**Crystals of space group P2_13 that contain sulfur with a chosen band gap**

Among 9 crystals of space group P2_13 that contain sulfur, one is wanted with a band gap of 0.6 eV, give or take 0.1 eV. The band gap comes from PBEsol calculations in GPAW 26.7.0, run for one candidate at a time.

Earlier calculations already give the formation energy for every candidate, as listed here.

```
candidate  formation energy (eV/atom)
ZrSO                          -2.6258
NiAsS                         -0.4279
PtSnS                         -0.6478
HfSO                          -2.6047
CoSbS                         -0.4821
RhSbS                         -0.6485
PdAsS                         -0.4225
NiSbS                         -0.4155
CoAsS                         -0.5756
```

The choice here is guided by earlier results for crystals of space group P2_13 that contain sulfur, where a higher formation energy has mostly come with a smaller band gap.

The search starts with CoAsS, which gives 0.9 eV.

That is too high, so the next candidate has a higher formation energy: NiSbS, with -0.4155 eV/atom. It gives 0.0 eV.

A straight line through the last two results puts the target at a formation energy of about -0.5222 eV/atom. Of the candidates left, CoSbS comes nearest, at -0.4821 eV/atom, and gives 0.5 eV.

The result falls within the tolerance, so this crystal is the answer and no more candidates need checking.